## Matching a wanted band gap among crystals of space group P4/m that contain iodine

The search covers 8 crystals of space group P4/m that contain iodine. The goal is a band gap of 0.283 eV, within 0.030 eV. One by one, candidates get a PBE calculation in Quantum ESPRESSO 7.5.

Earlier calculations supply one number per candidate: its formation energy. The table gives these numbers.

```
candidate  formation energy (eV/atom)
Ag2SnPbI6                     -0.2624
LiAu2SbI6                     -0.1135
Na2LiSbI6                     -0.8879
LiCu2SbI6                     -0.0905
Tl2SnPbI6                     -0.6944
Cs2SnPbI6                     -1.1252
LiAg2SbI6                     -0.3271
KNa2SbI6                      -0.9152
```

The choice follows a trend seen in earlier results for crystals of space group P4/m that contain iodine. In these crystals, the band gap mostly falls as the formation energy rises. A higher formation energy usually means a smaller band gap.

1. Na2LiSbI6 comes first. It gives 0.227 eV.
2. That falls short. Next is KNa2SbI6, whose formation energy is lower at -0.9152 eV/atom. The calculation yields 0.296 eV.

That is close enough to 0.283 eV. The search among the crystals ends here.